# Searching crystals that contain boron for a chosen density

Here we have 12 crystals that contain boron. We want one whose density is 1.52 g/cm³, give or take 0.10 g/cm³. The runs use SCAN in VASP, one candidate at a time. We start from the mean atomic mass, which is known for all candidates:

```
candidate	mean atomic mass (u)
AlBSb2 (R3m)	70.33
LaScB2O6 (R-3)	30.15
TiB2 (P6/mmm)	23.16
InBN2 (P-6m2)	38.41
GaB2PN2 (P3m1)	25.06
AlBAs2 (R3m)	46.91
NbB2 (P6/mmm)	38.18
LaB6 (Pm-3m)	29.11
Al3B3SbP2N3 (P31m)	28.26
KB3H3 (Fm-3m)	10.65
BN (zinc blende)	12.41
Re2B (I4/mcm)	127.74
```

Earlier results for crystals that contain boron show a pattern. Those with a higher mean atomic mass mostly have a higher density. We use this to choose the next candidate.

First we calculate InBN2. Its density is 5.50 g/cm³. The value is above the target. Next comes KB3H3, whose mean atomic mass is lower at 10.65 u. The result is 1.48 g/cm³. This crystal meets the target of 1.52 g/cm³. The search ends after two runs.